Which of 11 single layers has an electron affinity of 1.370 eV, within 0.200 eV? We calculate the electron affinity for one candidate at a time. Each run uses rSCAN in GPAW. Structure relaxation was done separately, with LDA.

The table below lists the band gap of each candidate from earlier calculations.

| candidate | band gap (eV) |
|---|---|
| AlN | 3.42 |
| BN | 5.21 |
| AlB3N4 | 4.60 |
| ZrS2 | 1.39 |
| Sc2TeSe2 | 1.26 |
| ZrSe2 | 0.64 |
| Al3BN4 | 3.47 |
| PbO | 3.24 |
| FePTe3 | 0.40 |
| AlBN2 | 3.77 |
| Bi2TeSe2 | 1.52 |

Earlier data on single layers help here. In these, the electron affinity is mostly smaller where the band gap is larger. This tells us which candidate to try.

We start with Al3BN4. The result is 2.161 eV. Too high. We move to a larger band gap and choose AlB3N4 (4.60 eV). The result is 1.260 eV. The result is close enough to the target. This crystal is the answer.